Calculations with PET-OMAD-S in UPET 0.3.1 are used to find out at which strain along [1-100] under uniaxial stress the volume per atom of Ti3GeC2 (P6_3/mmc) equals 11.94 Å³, within 0.01 Å³. Only the following settings are available for runs: -3, -2, -1 and 0 %.

A first calculation at 0 % yields 12.00 Å³. The value so far is too high. Since stretching a crystal usually gives it more volume, the next setting should be -2 %. The run at -2 % gives 11.87 Å³. Drawing a straight line through the last two results, we expect the target near -0.9 %. We run at -1 %, the closest setting available, and obtain 11.93 Å³. Since this is within the tolerance, the search is finished after three runs.